The aim here is a band gap of 0.81 eV for NiO2 (P-3m1), to within 0.01 eV, by adjusting the biaxial strain in the (0001) plane. Each trial is a calculation with PBE+D3(BJ) in VASP 6.6.1. It helps to keep in mind that the calculations cover just -1, -0.5, 0, +0.5 and +1 %, and nothing beyond these settings.

Starting at 0 %, the calculation returns 0.79 eV. This falls short of the target. One result alone cannot tell us the direction to go, so we try −0.5 % next and get 0.81 eV. At −0.5 % we get 0.81 eV, close enough to 0.81 eV. The search is complete after two runs.